## Biaxial strain in the (0001) plane required for a target strain normal to the plane in BN (P6_3/mmc)

At which biaxial strain in the (0001) plane does the strain normal to the plane of BN (P6_3/mmc) come to 0.086 %, to within 0.020 %? Calculations with rVV10 in the unnamed plane-wave code are used to find out. Calculations are available only at the following settings: -1, -0.5, +0.5 and +1 %.

Run 1 at -1 % gives -0.166 %.

Starting from an end setting gave a result that is too low. The search therefore proceeds in the one direction left open, to +0.5 %, where the result is 0.086 %.

This meets the target of 0.086 % within the tolerance, and the search stops here.